## Setting the maximum atomic spin moment of MnCoNiPd (Pmm2) through the biaxial strain in the (010) plane

The aim is to find the biaxial strain in the (010) plane at which MnCoNiPd (Pmm2) has a maximum atomic spin moment of 3.11 μB, to within 0.01 μB. Calculations use LDA in GPAW. Before these calculations, all structures had been relaxed with PBEsol. Only the settings -1, 0, +1 and +2 % can be used.

The search begins at 0 %, which gives 2.99 μB. The value is too low, and the direction is not yet known. A run at -1 % gives 2.90 μB. From a straight line through the last two points, the target lies at about +1.3 %. The run at +1 % gives 3.06 μB. A linear estimate from the last two runs puts the target near +1.6 %. We run at +2 %, the closest setting, and get 3.11 μB. The result meets the target of 3.11 μB within the tolerance. The search ends after four runs.